# Target band gap of MgF2 (rutile): determination of the required biaxial strain in the (001) plane

For MgF2 (rutile), the biaxial strain in the (001) plane giving a band gap of 6.894 eV within 0.010 eV is located with optB88-vdW calculations in SIESTA. Calculations can be carried out only at -3, -2, -1 and 0 %.

At 0 %, a value of 6.821 eV is obtained.

The opening run at the outermost setting gave too low a value. The search was accordingly continued on the only side left, with -1 %, for which 6.889 eV was obtained.

The target of 6.894 eV is thus met within the tolerance, and the search is concluded after two runs.